### Finding a crystal with a target Young's modulus among crystals that contain molybdenum

The task: find, among 16 crystals that contain molybdenum, a crystal whose Young's modulus comes within 2 GPa of 52 GPa. The unnamed code computes one candidate after the other with rVV10. Earlier calculations already give the formation energy of each candidate, listed below.

| candidate | structure | formation energy (eV/atom) |
|---|---|---|
| NbMoS4 | C2/m | -1.0595 |
| Mo4TeS7 | P3m1 | -0.8384 |
| WMoSe6 | Amm2 | 0.0213 |
| Mo4Te5S3 | P3m1 | -0.4219 |
| Mo4Te3Se3S2 | P3m1 | -0.4872 |
| MoAsBr | P-6m2 | -0.0303 |
| WMo3O12 | Pm | -2.1303 |
| NbMoS4 | P-6m2 | -1.0531 |
| MoSnS4 | P2/m | -0.5377 |
| WMoTe4 | Pmmn | -0.0775 |
| HfMoS4 | P-6m2 | -1.1492 |
| MoTe2 | P6_3/mmc | -0.1797 |
| MoSe2 | R3m | -0.5936 |
| WMo3Se8 | P-6m2 | -0.5604 |
| W3MoO8 | P-6m2 | -2.0170 |
| MoTe2 | R3m | -0.1767 |

Earlier results for crystals that contain molybdenum show that those with a higher formation energy mostly have a lower Young's modulus. This trend guides the choice of candidates.

For MoTe2 (P6_3/mmc), the first candidate, the calculation returns 65 GPa. That is too high, so we pick a crystal with a higher formation energy: WMoSe6, with 0.0213 eV/atom. It gives 52 GPa. After two runs, WMoSe6 delivers 52 GPa and meets the target.